A search of crystals that contain selenium for a given density

Which of 11 crystals that contain selenium has a density of 8.0 g/cm³, within 0.1 g/cm³? The density is calculated with rev-vdW-DF2 in VASP 6.6.1, one candidate at a time.

The following table gives the mean atomic mass, known in advance, for all candidates:

| candidate | structure | mean atomic mass (u) |
|---|---|---|
| Nb2WMoSe8 | Imm2 | 91 |
| V4Te5Se3 | P3m1 | 90 |
| BiSbTeSe2 | P2/m | 123 |
| Ga7InSe7S | P3m1 | 74 |
| NbCrSe4 | Pmn2_1 | 77 |
| Ge4Sn4Se7S | P1 | 84 |
| HfSnSe4 | P-3m1 | 102 |
| Mo4Te6SeS | Pm | 105 |
| PtSeO | P3m1 | 97 |
| WMoTe2Se2 | Cm | 115 |
| MoSnSe2S2 | P3m1 | 73 |

Earlier results for crystals that contain selenium show that a higher mean atomic mass mostly goes with a higher density. This guides the choice among these candidates. The search begins with PtSeO. The result is 10.6 g/cm³. Since the result is too high, the next choice is MoSnSe2S2, with a lower mean atomic mass of 73 u. The calculation gives 5.6 g/cm³. The last two results, joined by a straight line, suggest a mean atomic mass of about 85 u. Next is Ge4Sn4Se7S, whose mean atomic mass of 84 u comes nearest. It gives 5.6 g/cm³. The result is below the target, so we pick a crystal with a higher mean atomic mass. This is Nb2WMoSe8, with 91 u. It yields 7.2 g/cm³. The range from 91 u to 97 u is where the wanted mean atomic mass should lie. That range follows from the results so far and the rule that guided the search. It contains no untried candidate. The closest result was 7.2 g/cm³, for Nb2WMoSe8. The search ends here without a match.